For TaMoN2 (P6_3/mmc), the biaxial strain in the (10-10) plane is sought that yields a volume per atom of 10.221 Å³, with a tolerance of 0.020 Å³. Answers are obtained from r2SCAN calculations carried out with VASP. Calculations could be carried out only at -1.5, -0.75, 0, +0.75 and +1.5 %.

The search starts at 0 % and returns 10.445 Å³.

The current value is too high. As stretching a crystal usually gives it more volume, the appropriate next setting is -1.5 %, for which the calculation returned 10.229 Å³. This value lies within the tolerance, and the search therefore ends after two runs.